Finding the biaxial strain in the (001) plane at which FeF3 (ReO3 type) reaches a chosen mean nearest-neighbour distance

The aim is a mean nearest-neighbour distance of 1.907 Å for FeF3 (ReO3 type), within 0.001 Å, by changing the biaxial strain in the (001) plane. Each setting was calculated with LDA, using CP2K. Keep in mind that we can only run the calculations at -0.8, 0, +0.8 and +1.6 %, so the answer has to be one of those settings.

I started at 0 %, which gives 1.895 Å.

The current result is too low, and stretching a crystal usually moves its atoms apart. Putting those two together, the next setting to try was +0.8 %. It gave 1.907 Å.

Since this is within the tolerance, the search is finished, with two runs in total.